# The Young's modulus across crystals that contain bromine and the search for a chosen value

This section seeks, among 10 crystals that contain bromine, a crystal whose Young's modulus equals 59.57 GPa to within 2.00 GPa, with each candidate calculated in turn using PBE+D3(BJ) as implemented in Quantum ESPRESSO 7.5. For each of the candidates, the formation energy is known from previous calculations, as summarised in the table that follows.

| candidate | structure | formation energy (eV/atom) |
|---|---|---|
| Ca2H2BrCl | P4mm | −1.5972 |
| Au2BrCl | I-4m2 | −0.1719 |
| Al2Se2BrCl | Pmm2 | −1.0803 |
| GaSBr | Pmmn | −0.8097 |
| CdSnBr6 | R3 | −0.9678 |
| Sn2I3Br | P3m1 | −0.8708 |
| Mg2BrCl3 | P3m1 | −1.9380 |
| Zn2BrCl3 | P3m1 | −1.1424 |
| SnPbBr6 | R3 | −0.9831 |
| CdGeBr6 | R3 | −0.8324 |

The choice of candidates is guided by earlier results for crystals that contain bromine, in which the Young's modulus is mostly lower where the formation energy is higher. The first crystal calculated is Au2BrCl, which gives 8.13 GPa. The result lies below the target, so the next candidate should have a lower formation energy. This is Ca2H2BrCl, whose formation energy is −1.5972 eV/atom, and it yields 59.92 GPa. This crystal thus meets the target of 59.57 GPa, which concludes the search.